# The minimum direct gap of PbSe (rock salt) as a function of the biaxial strain in the (001) plane

To find the biaxial strain in the (001) plane for which the minimum direct gap of PbSe (rock salt) equals 0.316 eV within 0.008 eV, we run a series of PBEsol+SOC calculations in VASP. We can run calculations at -2.4, -1.6, -0.8 and 0 %, and at no other settings.

A first calculation at 0 % yields 0.218 eV. Next came -1.6 %, which gave 0.318 eV. It was chosen because the first run, made at the outermost setting, had produced a value that was too low, leaving only the settings on one side. That is within the tolerance, so the search stops here. If we interpolate between the runs, the point where the result equals 0.316 eV lies near -1.568 %.